**Screening films that contain sodium by electron affinity**

Which of 14 films that contain sodium has an electron affinity of 4.1 eV, within 0.1 eV? I calculate the electron affinity with PBEsol in GPAW 26.7.0, one candidate at a time.

The band gap of each candidate is known from earlier calculations and is listed below.

| candidate | crystal structure | film | band gap (eV) |
|---|---|---|---|
| NaI(110) | rock salt | 9.1 Å | 3.30 |
| BaNa2S2(11-20) | P-3m1 | 9.1 Å | 2.47 |
| Na2Ag5Br7(110) | – | 14 Å, Na at the surface | 1.17 |
| NaBiS2(010) | Fdd2 | 5.8 Å | 0.95 |
| NaTlGeF6(110) | F-43m | 11.7 Å | 5.10 |
| NaCl(110) | rock salt | 9.9 Å | 4.32 |
| NaTlF2(11-20) | R-3m | 5.2 Å | 2.43 |
| Na5Br2Cl3(100) | C2/m | 18.2 Å | 4.44 |
| Na3Li3I2Cl4(110) | P2/m | 6.9 Å | 4.07 |
| Na2SO4(001) | Fddd | 12.3 Å | 4.91 |
| NaSc2AgO4(010) | C2/m | 8.0 Å | 2.61 |
| NaLiY2Se4(010) | C2/m | 4.1 Å | 2.73 |
| Na4SnS4(001) | P-42_1c | 3.5 Å | 2.23 |
| Na2BrCl(110) | P4/mmm | 5.8 Å | 4.72 |

Among films that contain sodium, those with a larger band gap have mostly shown a smaller electron affinity in earlier results. I relied on this when selecting candidates.

My first calculation is for NaTlF2(11-20) and gives 2.4 eV. Too low, so next comes NaBiS2(010) with a smaller band gap of 0.95 eV, giving 4.0 eV. This is the crystal I was looking for.